Among 15 crystals that contain magnesium, one with a volume per atom of 33.236 Å³, within 0.800 Å³, was sought. Each candidate was calculated in turn with r2SCAN+rVV10 in VASP 6.6.1.

The candidates, with their mean atomic mass as already known:

```
candidate,structure,mean atomic mass (u)
MgSn3O4,P4mm,55.6
MgCdHgTe3,P3m1,120.0
MgSnS2,P4mm,51.8
MgTe,wurtzite,76.0
MgPbO2,P4/nmm,65.9
Mg3ZnSe4,Cmmm,56.8
Mg3ICl5,P31m,41.9
MgTe,R3m,76.0
MgGe3Sn2O6,Pmm2,48.0
MgS,rock salt,28.2
MgBeC4,Cmmm,13.6
Mg4CdO5,I-4m2,29.0
Mg4HfN4,P-43m,36.9
MgPb2S3,Immm,89.1
Mg3CdSe4,P-43m,62.7
```

For crystals that contain magnesium, a higher mean atomic mass had mostly gone with a larger volume per atom in earlier results, and this was used to decide which candidate to try.

The calculation for Mg3CdSe4, taken first, gave 26.565 Å³. Too low, so the search moved to a higher mean atomic mass, choosing MgTe (wurtzite) at 76.0 u. It gave 33.388 Å³. This one fell within the tolerance and was taken as the result of the search for 33.236 Å³.